This entry determines the biaxial strain in the (001) plane at which the mean nearest-neighbour distance of Ga2InBi2P (I-4m2) reaches 2.6440 Å, within 0.0020 Å, using PBEsol calculations in VASP 6.6.1. The data cover the settings -3, -1.5, 0, +1.5 and +3 % and no others.

At 0 %, the starting point, the result is 2.6167 Å. Given that stretching a crystal usually moves its atoms apart, and that the present result is too low, the search continues with +3 %. The value there is 2.6429 Å. Here the result is close enough to 2.6440 Å to fall within the tolerance, which ends the search.